How the density of Hf2Ni3Si4 (Cmce) depends on biaxial strain in the (001) plane

At what biaxial strain in the (001) plane does the density of Hf2Ni3Si4 (Cmce) come to 8.865 g/cm³, to within 0.020 g/cm³? I looked for it with PET-MAD-S 1.6, run in UPET. Any run would have to use one of 0, +1, +2 and +3 %.

Starting at 0 %, I got 8.973 g/cm³. The current value is too high. The relevant fact here is that stretching a crystal usually lowers its density. Following it, the next setting is +2 %. That run gives 8.734 g/cm³.

The linear estimate from the last two runs is about +0.9 %. I used +1 %, the closest setting, and got 8.854 g/cm³. That result meets the target within the tolerance. No further runs are needed.